Selecting from films that contain selenium on the basis of electron affinity

From a pool of 8 films that contain selenium, one candidate at a time is calculated with PBE in Quantum ESPRESSO 7.5, with the goal of finding an electron affinity of 3.76 eV to within 0.03 eV.

Earlier calculations provide the band gap for every candidate, as summarised in the following table.

| candidate | crystal structure | film | band gap (eV) |
|---|---|---|---|
| Y2SeO2(11-20) | P-3m1 | 3.8 Å | 2.334 |
| Cd2HgTe2Se(100) | I-4m2 | 9.2 Å | 0.872 |
| PbSe(110) | rock salt | 8.8 Å | 1.154 |
| Si4SeO7(010) | – | 9 Å, Se at the surface | 0.692 |
| ZnSe2(110) | Pa-3 | 9.0 Å | 0.862 |
| GeSnSe2(110) | Cmc2_1 | 4.2 Å | 1.222 |
| MgCdSeS(11-20) | R3m | 6.3 Å | 2.171 |
| Zn4HgTeSe4(100) | Imm2 | 8.4 Å | 1.119 |

Previous results for films that contain selenium reveal an inverse correlation: those with a larger band gap mostly exhibit a smaller electron affinity. This informs the order of evaluation.

Zn4HgTeSe4(100) is calculated first and gives 4.27 eV. Since the result lies above the target, the next candidate should have a larger band gap. The choice is GeSnSe2(110) (1.222 eV), giving 4.18 eV. As this exceeds the target, a crystal with a larger band gap is chosen next: MgCdSeS(11-20), with 2.171 eV, which gives 3.82 eV. Joining the two most recent results with a straight line indicates a band gap of roughly 2.329 eV. Y2SeO2(11-20), at 2.334 eV, is the closest remaining choice and returns 2.58 eV. The search concludes without identifying a suitable crystal. The data gathered so far, together with the search criterion, place the required band gap in the range 2.171 eV to 2.334 eV, yet no candidate still awaiting calculation lies in this range. The nearest value, 3.82 eV, belongs to MgCdSeS(11-20).